The question is which of 12 crystals of space group R3m that contain sulfur reaches a mean nearest-neighbour distance of 2.55 Å, to within 0.02 Å. Each candidate is calculated separately with r2SCAN+D4, using the unnamed plane-wave code.

The mean atomic mass is known for all candidates and is given below.

| candidate | mean atomic mass (u) |
|---|---|
| InS | 73.44 |
| Cd5SeS4 | 76.93 |
| Cu3AsSeS3 | 55.09 |
| ZnS | 48.72 |
| CdHgS2 | 94.28 |
| InAgSeS | 83.43 |
| Bi2TeSeS | 131.32 |
| Zn5SeS4 | 53.41 |
| CdHgTeS | 118.16 |
| Sb2TeSeS | 96.43 |
| Cu3AsSe3S | 66.82 |
| In2SeS | 85.17 |

Earlier results for crystals of space group R3m that contain sulfur show that those with a higher mean atomic mass mostly have a larger mean nearest-neighbour distance. This rule guides the choice of the next candidate.

We start with In2SeS, which gives 2.58 Å. To lower the result, we choose a lower mean atomic mass. The candidate InAgSeS (83.43 u) gives 2.72 Å. The result for InAgSeS moved away from the target, against the rule of thumb. So the mean atomic mass does not decide everything. The search continues. To lower the result, we choose a lower mean atomic mass. The candidate Cu3AsSe3S (66.82 u) gives 2.31 Å. Linear estimate from the last two results: mean atomic mass about 76.54 u. The nearest remaining candidate, Cd5SeS4 at 76.93 u, gives 2.54 Å. This result is within the tolerance, so this is the crystal being sought.